Screening of crystals that contain vanadium for density

Among 12 crystals that contain vanadium, a crystal with a density of 7.611 g/cm³ within 0.300 g/cm³ is sought. The density is obtained for one candidate after another from revPBE calculations in VASP 6.6.1. The table below lists the known mean atomic mass for each candidate.

```
candidate,mean atomic mass (u)
Ta2VN3 (P-6),75.81
VIr (P4/mmm),121.58
VGeSnC (Pmm2),63.57
VAlC2 (R3m),25.49
TaVN2 (Pmm2),64.98
VC (rock salt),31.48
VTlC2 (R3m),69.84
VBe3O4 (Pm-3m),17.75
V2SiC (R-3m),35.49
Mg3VO4 (Pm-3m),23.48
VSnPbC (Pmm2),97.22
VFeC (P3m1),39.60
```

The selection relies on a trend seen in earlier results for crystals that contain vanadium: those with a higher mean atomic mass mostly have a higher density. The search begins with VIr. Its density is calculated as 14.343 g/cm³. The result lies above the target, so VGeSnC is taken next because of its lower mean atomic mass of 63.57 u. It gives 5.426 g/cm³. A straight line through the last two results puts the target at a mean atomic mass of about 77.78 u. Of the remaining candidates, Ta2VN3 comes nearest (75.81 u), and it gives 11.473 g/cm³. Using a linear estimate from the last two results, the target corresponds to a mean atomic mass of about 67.99 u. VTlC2 is closest with 69.84 u, and its calculation yields 7.674 g/cm³. VTlC2 meets the target with 7.674 g/cm³, after four runs.